To identify a crystal with a density of 10.554 g/cm³ (tolerance 0.200 g/cm³) among 11 crystals with the Heusler structure that contain palladium, candidates were calculated sequentially with PBE in SIESTA.

The following table lists the candidates with their mean atomic masses, which are known beforehand.

```
candidate  mean atomic mass (u)
AgPd2Sn                     110
LiCuPd2                      71
LiPd2As                      74
Li2CdPd                      58
MgZn2Pd                      65
Ag2PdSn                     110
LiAl2Pd                      42
LiZnPd2                      71
Ni2PdSn                      86
LiPd2Ge                      73
CuAgPd2                      96
```

The selection uses a trend from earlier results for crystals with the Heusler structure that contain palladium: where the mean atomic mass is higher, the density is mostly higher. The search starts with LiAl2Pd, which gives 4.825 g/cm³. Too low. Moving to a higher mean atomic mass, the next run is AgPd2Sn (mean atomic mass 110 u), with a result of 10.521 g/cm³. This meets the target of 10.554 g/cm³, so the search ends with this crystal after two runs.